Task: find the pressure at which the density of ScBO3 (R-3c) reaches 3.45 g/cm³, within 0.01 g/cm³. Each run calculates the density with r2SCAN in VASP 6.6.1. Only the settings 0, 1.5, 3 and 4.5 GPa are available for runs.

A first run at 3 GPa yields 3.48 g/cm³.

So far the value is too high. Given that pressure raises the density, 0 GPa is run next and produces 3.42 g/cm³.

From a straight line through the last two results, the target lies near 1.5 GPa. At 1.5 GPa, the closest available setting, the result is 3.45 g/cm³.

This meets the target 3.45 g/cm³ within the tolerance. The search ends here, after three runs.